# Selection among crystals that contain lead by band gap

This memo records a search among 12 crystals that contain lead for a band gap of 0.360 eV within 0.030 eV, calculating one candidate at a time with optB88-vdW in CP2K 2026.2. Candidate formation energies from earlier calculations are tabulated below.

```
candidate,formation energy (eV/atom)
CdPbS2 (P4/mmm),-0.657
Ge7Pb3 (Cm),0.155
GePb2C (P-4m2),0.998
SnPbCl4 (Pmn2_1),-1.353
InPbAsI2 (P-6m2),-0.450
ScPbAsI2 (P-6m2),-0.708
SiPb7C8 (P3m1),1.422
ZnPbTe2 (P3m1),-0.389
Pb5Te2SeS2 (I4mm),-0.553
SnPb3Te4 (Pm-3m),-0.412
Pb2SeS (P4/mmm),-0.678
Pb4TeSe2S (Pm),-0.581
```

Guide for crystals that contain lead: a higher formation energy mostly means a smaller band gap, according to earlier results.

Starting with Ge7Pb3, the calculated band gap is 0.000 eV.

The result is below the target, so the next candidate has a lower formation energy: SnPb3Te4, at −0.412 eV/atom. It gives 0.354 eV.

This crystal satisfies the requirement, so no further candidates are checked. Total: two runs.